This search targets a volume per atom of 11.53 Å³ (within 0.04 Å³) for TaNbCN (R3m), varying the biaxial strain in the (11-20) plane. All runs use PET-OMat-S in UPET. Runs can be performed at -1.5, 0, +1.5 and +3 %, but not at any intermediate setting.

We start at 0 %, which gives 11.23 Å³. Because stretching a crystal usually gives it more volume, a value that is too low points toward +1.5 %. That run gives 11.44 Å³. The trend is right but the step was too short, so we run at +3 % and get 11.66 Å³. The target of 11.53 Å³ lies between the results for +1.5 % and +3 %, which are neighbouring settings, but neither is within the tolerance. The closest is +1.5 %, with 11.44 Å³. A straight line between the two results reaches the target at about +2.1 %.